We determine the biaxial strain in the (0001) plane for which the volume per atom of SnBi2Sb2Te7 (P3m1) equals 34.10 Å³ within 0.03 Å³, and we do so by running rev-vdW-DF2 calculations in VASP 6.6.1. The calculations are possible at 0, +0.8, +1.6 and +2.4 % and at no other setting.

We start at 0 % and obtain 33.40 Å³. The current value is too low, and stretching a crystal usually gives it more volume. The next setting is therefore +1.6 %. It returns 33.86 Å³. Drawing a straight line through the last two results, we place the target at about +2.43 %. At +2.4 %, the nearest setting we can use, the result is 34.09 Å³. The result falls within the tolerance, so no further run is needed.